For Si2N2O (Cmc2_1), we seek the share of Si replaced by Ge that brings the formation energy to -1.621 eV/atom, allowing a deviation of 0.060 eV/atom. The values come from VASP 6.6.1 calculations with PBE. Calculations are available at 0, 25, 50, 75 and 100 % and at no other settings.

The first run, at 75 %, gives -0.810 eV/atom.

The value exceeds the target, but one run alone does not reveal which way the setting should change. A second run at 25 % gives -1.364 eV/atom.

Fitting a straight line to the last two runs gives an estimate of about 2 % for the target. With 0 % as the nearest available setting, the result is -1.643 eV/atom.

Here the result agrees with the target of -1.621 eV/atom to within the tolerance, and the search closes after three runs.